Using CP2K 2026.2 at the PBE level, we searched for the biaxial strain in the (0001) plane giving FeCo (WC type) a Fermi velocity of 2.476 ×10⁵ m/s, within 0.008 ×10⁵ m/s. We can carry out calculations at -1.5, -1, -0.5 and 0 %, and at no other settings.

A first calculation at 0 % yields 2.418 ×10⁵ m/s. Starting from an extreme setting gave a value below the target. That leaves only the settings on one side, and -0.5 % comes next, at 2.478 ×10⁵ m/s. This is close enough to 2.476 ×10⁵ m/s, and the search ends after two runs.